Goal: a mean nearest-neighbour distance of 1.954 Å, within 0.030 Å, among 12 crystals of space group P3m1. Method LDA, program VASP, one crystal per run.

Listed below: candidates and mean atomic mass (known beforehand).

| candidate | mean atomic mass (u) |
|---|---|
| Ga3SbP2 | 65.5 |
| TiNbN2 | 42.2 |
| AlGaSbAs | 73.3 |
| ZnCoO2 | 39.1 |
| Nb2WMo3 | 109.6 |
| Si5Ge3 | 44.8 |
| ZrHf2Nb3N6 | 67.6 |
| RhRu | 102.0 |
| HfSi3Ge2C2 | 54.0 |
| AlGaAg2Te4 | 102.9 |
| Ga2CuAgO4 | 46.9 |
| Si5SnC6 | 27.6 |

Among crystals of space group P3m1, those with a higher mean atomic mass have mostly had a larger mean nearest-neighbour distance in earlier results, so the search uses mean atomic mass as a guide.

First candidate: HfSi3Ge2C2. Mean nearest-neighbour distance: 2.124 Å.

Above target, so lower mean atomic mass next: ZnCoO2, mean atomic mass 39.1 u, gives 1.912 Å.

Linear estimate: mean atomic mass about 42.1 u. Closest remaining candidate TiNbN2 (42.2 u): 1.945 Å.

This is the crystal sought. Search closed.